Here there are 14 crystals that contain nitrogen, and the goal is the one whose mean nearest-neighbour distance comes to 2.8784 Å, within 0.0300 Å. Each candidate is calculated separately with SevenNet-l3i5, using SevenNet 0.13.0. Here is the mean atomic mass for each candidate, known before we start:

```
candidate         mean atomic mass (u)
ScAlGaN3 (Cm)                    30.61
Zn3BN3 (P4/mmm)                  35.57
Y2Sc3GaN6 (P3m1)                 38.87
Si5PbN8 (R-3m)                   32.83
CrMoN2 (P4/mmm)                  43.99
TiMoN2 (P-3m1)                   42.96
Hf4V2C3N3 (Pm)                   74.49
Gd2I2NCl (P-4m2)                102.96
Al2GaBN4 (Cm)                    23.82
AlIn2N3 (R3)                     49.77
TiMoN (I-4m2)                    52.61
CaGaN (P4/nmm)                   41.27
Y2Br3N (Ibam)                    71.92
Zr2HfN3 (P-3m1)                  67.16
```

So, going by earlier results for crystals that contain nitrogen, a higher mean atomic mass mostly means a larger mean nearest-neighbour distance, and that is how the candidate is chosen.

1. First up is Al2GaBN4, which gives 1.7497 Å.
2. Since that is too low, Gd2I2NCl, with a higher mean atomic mass of 102.96 u, is next. Result: 2.8932 Å.

So this is the crystal we were looking for.